Finding a suitable band gap among crystals that contain potassium

Among 10 crystals that contain potassium, we look for one with a band gap of 4.2 eV, within 0.2 eV. The band gap is calculated with PBE0@PBE using GPAW, for one candidate after another. The crystal structures were relaxed beforehand with PBEsol, a different method from the one used for these values. Each candidate's mean atomic mass is known in advance. The values are as follows.

| candidate | structure | mean atomic mass (u) |
|---|---|---|
| KLiH2O2 | P-4m2 | 13 |
| KYHf2S6 | Amm2 | 68 |
| K4ICl3 | Pm-3m | 49 |
| K2Hg3Ge2S8 | C2 | 72 |
| K2MgCl2F2 | I4/mmm | 30 |
| KNaNb2O6 | P4/mmm | 34 |
| KLiH2Se2 | P-4m2 | 34 |
| KZnAs | P6_3/mmc | 60 |
| K6BiSbO8 | P2 | 43 |
| KLiTaNbS6 | R3 | 51 |

In earlier results for crystals that contain potassium, the mean atomic mass and the band gap have mostly moved in opposite directions, so that a higher mean atomic mass usually means a smaller band gap. We follow this pattern when choosing the next candidate.

1. Our first choice is KLiH2O2, and its band gap turns out to be 5.9 eV.
2. This is too high, so a crystal with a higher mean atomic mass comes next: K2MgCl2F2, with 30 u. It gives 7.1 eV.
3. The rule of thumb does not hold for K2MgCl2F2, whose result lies further from the target. Clearly more than the mean atomic mass counts here, and we continue. Next is KLiTaNbS6, whose mean atomic mass of 51 u is higher. Its result is 1.9 eV.
4. Joining the last two results with a straight line points to a mean atomic mass near 42 u. The closest remaining candidate is K6BiSbO8, at 43 u, which yields 3.4 eV.
5. Below the target: a lower mean atomic mass is needed, and KNaNb2O6, at 34 u, gives 4.1 eV.

With 4.1 eV, KNaNb2O6 reaches the target of 4.2 eV, after five runs in all.